Calculations with HSE06@PBE in GPAW 26.7.0 are used to locate the biaxial strain in the (100) plane at which the minimum direct gap of Li2SiO3 (Cmc2_1) reaches 7.90 eV to within 0.01 eV. Prior to these calculations, the structures were relaxed with LDA. Runs are limited to -2.4, -1.6, -0.8 and 0 %, and no intermediate settings are available.

We begin at -1.6 %, which gives 7.83 eV. Because this is below the target and one run cannot show the trend, a second run at -0.8 % is needed. It yields 7.75 eV.

A linear estimate from the last two results places the target near -2.30 %. We therefore run at -2.4 %, the closest available setting, and obtain 7.90 eV. This lies within the tolerance, and the search is complete after three runs in total.